Target: a volume per atom of 26.49 Å³ for Ga2HgSe2 (R-3m), within 0.01 Å³. Variable: share of Ga replaced by Al. Method: PBEsol in VASP. Runs are available only at 0, 25, 50, 75 and 100 %.

The search begins at 75 %, with a result of 26.69 Å³. This is above the target. To find which way to go, a second run follows at 50 %. It gives 26.52 Å³. The value moved toward the target without reaching it, so the next run goes further, to 25 %. It gives 26.49 Å³. The target was 26.49 Å³. This result is within tolerance, and the search stops here.